The task is to find the strain along [010] under uniaxial stress at which W2MoO9 (Cmmm) has a mean nearest-neighbour distance of 1.894 Å. A deviation of 0.001 Å is allowed. Each run is a calculation with PBEsol, done in VASP. The allowed settings are -2.4, -1.2, 0, +1.2 and +2.4 %. We cannot run a calculation at any other setting.

We start at -1.2 %. The result is 1.896 Å. We have a value that is too high. It is known that stretching a crystal usually moves its atoms apart. This points to -2.4 % as the next setting. That run gives 1.890 Å. The search ends without a match. The results for -2.4 % and -1.2 % lie on either side of 1.894 Å. Both miss the tolerance. We report -1.2 %, which comes closest with 1.896 Å. Drawing a straight line between the two results gives about -1.6 % for the target.